### A screen of crystals of space group R-3c for a target minimum direct gap

The question here is which of 14 crystals of space group R-3c has a minimum direct gap of 1.5 eV to within 0.2 eV. We calculate the minimum direct gap candidate by candidate with LDA, using GPAW 26.7.0.

We start from the mean nearest-neighbour distance values of the candidates, which earlier calculations have already provided.

```
candidate,mean nearest-neighbour distance (Å)
AlBiO3,1.9872
AlH3,1.7152
Al2O3,1.8511
Cr2O3,1.9091
LuBS3,1.9699
CdCO3,1.4771
In2O3,2.1059
MgGeO3,1.7904
AlGaO3,1.8613
LuBO3,1.5398
CdCS3,1.8832
CaCO3,1.4892
Ga2S3,2.3789
YScO3,2.0677
```

For crystals of space group R-3c, earlier results indicate that the minimum direct gap is mostly smaller where the mean nearest-neighbour distance is larger. We rely on this when choosing candidates.

The search starts with Al2O3, which gives 6.3 eV. To bring the result down, we pick a crystal with a larger mean nearest-neighbour distance, namely Ga2S3 (2.3789 Å), and obtain 0.8 eV. Being below the target, this calls for a candidate with a smaller mean nearest-neighbour distance. In2O3, at 2.1059 Å, gives 1.4 eV. The result falls within the tolerance, so this is the crystal the search was after.